The question for Mg2ZnCdO4 (P4mm) is which thickness of a film with (110) faces gives a minimum direct gap of 3.109 eV within 0.009 eV. Runs with HSE06@PBE in GPAW settle it. The crystal structures had been relaxed with PBE before these calculations. We can run the calculation at 4.4, 6.6, 8.9 and 11.1 Å, but not at any other setting.

At 4.4 Å, the first result is 3.237 eV. Run one was made at the edge of the available settings. Its value was too high, which leaves settings on one side only. Setting 6.6 Å comes next and gives 3.223 eV.

Going further in the same direction, the run at 11.1 Å gives 3.064 eV. Since the target falls between the values at 6.6 Å and 11.1 Å, the next run is at 8.9 Å. The result is 3.112 eV. That meets the target of 3.109 eV within the tolerance. The search ends after four runs.